**Finding the pressure that gives C (diamond) a target band gap**

We want the band gap of C (diamond) to come to 5.437 eV, give or take 0.005 eV, and we look for the pressure that does this. Each run is a GLLB-SC calculation in GPAW 26.7.0. The structures used here had already been relaxed with another method, PBEsol. Our choice is restricted to 0, 4, 8, 12 and 16 GPa, because these are the only settings at which a run can be done.

We start at 0 GPa and obtain 5.386 eV. The first run used a setting at one end of the range, and its value came out too low. That leaves only settings on one side, so the next run uses 4 GPa, which gives 5.412 eV. A linear estimate from the last two runs puts the target near 7.8 GPa. We run at 8 GPa, the closest available setting, and get 5.437 eV. With this, we are within the tolerance of the target, and no further runs are needed.

Here are the runs from this section once more, in the order in which they were done.

| pressure (GPa) | band gap (eV) |
|---|---|
| 0 | 5.386 |
| 4 | 5.412 |
| 8 | 5.437 |